**Progress on adjusting biaxial strain in the (001) plane to bring the basal-plane phonon-limited resistivity at 300 K of LaH2 (fluorite) to a target value**

We want to find the biaxial strain in the (001) plane at which the basal-plane phonon-limited resistivity at 300 K of LaH2 (fluorite) comes to 15.7 μΩ cm, to within 0.1 μΩ cm, using PBEsol calculations in the unnamed plane-wave code. We can run the calculation at -1, -0.5, +0.5 and +1 %, but not at settings between these values.

A first run at +1 % yields 17.0 μΩ cm. The first run already used the setting at the end of the range, and its value came out too high. Only settings on one side remain, so the next run used -0.5 %, which gave 16.0 μΩ cm. Drawing a straight line through the last two results puts the target at roughly -0.95 %. The next run was therefore at -1 %, the nearest available setting, and gives 15.7 μΩ cm. That result falls inside the tolerance, and the search ends after three runs.

For reference, all of these runs are collected in the following table in the order they were carried out.

| strain (%) | basal-plane phonon-limited resistivity at 300 K (μΩ cm) |
|---|---|
| 1 | 17.0 |
| -0.5 | 16.0 |
| -1 | 15.7 |